The question was at which strain along [100] under uniaxial stress the mean nearest-neighbour distance of GaTlTeSe (Fmmm) reached 2.764 Å, within 0.002 Å. We answered it with PET-OMat-S calculations in UPET. The available settings were -2, -1, 0, +1 and +2 %. No others could be used.

First we tried 0 %. That gave 2.751 Å.

The current value was too low. The next step followed from the fact that stretching a crystal usually moves its atoms apart. We chose +1 %. It gave 2.763 Å.

The target was 2.764 Å, and this result fell within the tolerance. The search ended.